Using LDA in CP2K, we work through 16 crystals of space group R3m, one at a time, in search of an effective hole mass of 1.024 mₑ within 0.050 mₑ. Previous calculations already determine the band gap for every candidate, which the table summarises.

| candidate | band gap (eV) |
|---|---|
| TiSiC2 | 1.22 |
| B5P3N2 | 0.54 |
| Al7Sb3As4 | 0.74 |
| Al2Ga3As5 | 0.84 |
| MgMnS2 | 0.49 |
| Mg6CdTe5Se2 | 1.20 |
| ScAl2In2N5 | 1.26 |
| Zn2SeS | 1.39 |
| Sc2TeSeS | 0.79 |
| Cd5Se4S | 0.39 |
| InGaZnO4 | 1.16 |
| Ga3AlAs4 | 0.67 |
| Mg5Te4S | 1.61 |
| Y2Al2GaN5 | 1.87 |
| Al3Ga4Sb7 | 0.47 |
| Mg3Cd2Se2S3 | 1.59 |

Among crystals of space group R3m, a larger band gap mostly goes with a larger effective hole mass, according to earlier results. The search uses this to pick the next candidate.

For the first candidate, Y2Al2GaN5, the calculation yields 1.851 mₑ.

The result is too high. A smaller band gap points to InGaZnO4, with 1.16 eV, and the calculation gives 1.003 mₑ.

With this value within the tolerance, the search has found its crystal after two runs.